Matching of a target density within a set of crystals of space group I-4

Which of 14 crystals of space group I-4 has a density of 3.792 g/cm³, to within 0.100 g/cm³, is determined by calculating one candidate after another with PET-OMat-S in UPET.

The table below summarizes the mean atomic mass of each candidate, which does not need to be calculated.

| candidate | mean atomic mass (u) |
|---|---|
| Y2AlGaN4 | 41.3 |
| CuAgHgSiTe4 | 113.8 |
| TiSiO4 | 23.3 |
| AlIn4Sb5 | 109.5 |
| In2HgTe4 | 134.4 |
| GaInCdSe4 | 87.5 |
| ZnAg2SiTe4 | 102.5 |
| VGaCu2Se4 | 70.5 |
| TlCuSn2P4 | 78.7 |
| AlInCuAuTe4 | 114.1 |
| CaMgSi2P4 | 30.6 |
| K2BaGeO4 | 44.0 |
| CdCuAgSnSe4 | 89.8 |
| MnAlCdAgO4 | 45.8 |

The choice of the next candidate was guided by earlier results for crystals of space group I-4, according to which the density mostly rises with the mean atomic mass.

A first calculation is performed for CuAgHgSiTe4 and yields a density of 6.188 g/cm³. With the result above the target, MnAlCdAgO4 is selected next for its lower mean atomic mass of 45.8 u. This yields 5.356 g/cm³. A crystal with a lower mean atomic mass is required because the result lies above the target. TiSiO4, with a mean atomic mass of 23.3 u, is calculated next and gives 1.847 g/cm³. From a linear estimate, a mean atomic mass of about 35.8 u is expected to give the target. The calculation is therefore performed for CaMgSi2P4 (30.6 u), the closest remaining candidate, giving 2.365 g/cm³. The straight line through the latest two results reaches the target near a mean atomic mass of 50.7 u. K2BaGeO4, whose mean atomic mass of 44.0 u is the closest of the remaining candidates, is calculated next and gives 3.473 g/cm³. No further candidate was identified. On the basis of the calculated values and the rule applied throughout the search, a mean atomic mass between 44.0 u and 45.8 u would be required, and no untried crystal lies in this range. The closest value obtained was 3.473 g/cm³, for K2BaGeO4.